Our goal is a crystal with a Young's modulus of 184 GPa, within 10 GPa, chosen from 12 crystals of three elements. The calculations use PBEsol in the unnamed plane-wave code, and we run them for one candidate at a time.

The table below lists the mean nearest-neighbour distance of each candidate, known from earlier calculations.

```
candidate  structure  mean nearest-neighbour distance (Å)
Al4GaAs5         I-4                                2.455
K4I3Cl         Im-3m                                3.580
AlAuS2      P6_3/mmc                                2.312
HfRuN           P3m1                                2.128
Al2NiRh       P4/mmm                                2.513
Mg2Sc6O        Fm-3m                                2.422
La2CoO4       I4/mmm                                2.121
YB2C2         P4/mbm                                1.746
Hg5Se4S          R3m                                2.621
Ba2Ag2O3        C2/m                                2.139
ThLuAl6        P-6m2                                2.828
Ta2WN3           P-6                                2.064
```

Among crystals of three elements, a larger mean nearest-neighbour distance mostly goes together with a lower Young's modulus, as earlier results show. This gives us a useful hint for choosing the next candidate. We begin the search with AlAuS2. The result is 84 GPa. Too low, so next comes Ta2WN3 with a smaller mean nearest-neighbour distance of 2.064 Å, giving 374 GPa. The last two results define a straight line, and that line meets the target at a mean nearest-neighbour distance of about 2.226 Å. Of the remaining candidates, Ba2Ag2O3, with 2.139 Å, is the best match. It gives 47 GPa. Since the value is too low, a crystal with a smaller mean nearest-neighbour distance is chosen next. This is La2CoO4, with 2.121 Å, and it gives 178 GPa. Because this result is within the tolerance, this crystal is the one we were looking for.